**Finding the pressure that sets the volume per atom of SrTi2PbO6 (P4/mmm)**

Target: a volume per atom of 11.87 Å³ ± 0.03 Å³ for SrTi2PbO6 (P4/mmm). Setting varied: pressure. Method: r2SCAN in the unnamed code. Runs are available only at 0, 3, 6, 9 and 12 GPa.

A first calculation at 0 GPa yields 12.06 Å³. Because pressure lowers the volume per atom, a value that is too high calls for a move toward 3 GPa. That run gives 11.88 Å³. This meets the target of 11.87 Å³ within the allowed deviation. No further runs are needed.